This search looks through 10 crystals that contain yttrium for a volume per atom of 14.85 Å³, within 0.40 Å³. I ran r2SCAN calculations in VASP 6.6.1 for one candidate after another. The candidates and their known mean atomic mass are as follows.

```
candidate          mean atomic mass (u)
LaY3Zr4O14 (R-3m)                  45.2
Y2In3BN6 (Cm)                      51.4
YSc6InN8 (C2/m)                    36.6
YSc2As3 (P4/mmm)                   67.3
Y2C3N6 (C2/m)                      27.1
YGe2 (P6/mmm)                      78.1
YNbPb2O6 (P4/mmm)                  69.2
YSc2N3 (P4/mmm)                    36.8
Y3Sc3Ta2O14 (C2)                   44.9
YSc2P3 (P4/mmm)                    45.3
```

Earlier results for crystals that contain yttrium link the two properties: a higher mean atomic mass mostly means a larger volume per atom. I pick the candidate accordingly.

1. Starting candidate: YSc2As3, result 22.07 Å³.
2. To bring the value down, I picked YSc2N3, with a lower mean atomic mass (36.8 u), and got 12.63 Å³.
3. From a straight line through the last two results, the target lies at a mean atomic mass of about 44.0 u. The run for Y3Sc3Ta2O14, the nearest remaining candidate at 44.9 u, gave 12.52 Å³.
4. The result for Y3Sc3Ta2O14 moved away from the target, against the rule of thumb, so mean atomic mass alone does not settle the matter. I continued the search. To bring the value up, I picked Y2In3BN6, with a higher mean atomic mass (51.4 u), and got 14.56 Å³.

That matches the target of 14.85 Å³ within the tolerance, so this is the crystal I was after.